At which share of S replaced by Se does the density of CaS (rock salt) come to 2.6 g/cm³, within 0.1 g/cm³? Calculations with PBEsol in Quantum ESPRESSO are used to answer this. Runs are possible at 0, 25, 50, 75 and 100 % only, so the answer has to be one of these settings.

At 50 %, the first run yields 3.3 g/cm³. The result lies above the target. To find out which way to move, the next run is made at 0 %, which gives 2.7 g/cm³. Here the target of 2.6 g/cm³ is met within the tolerance, after two runs in total.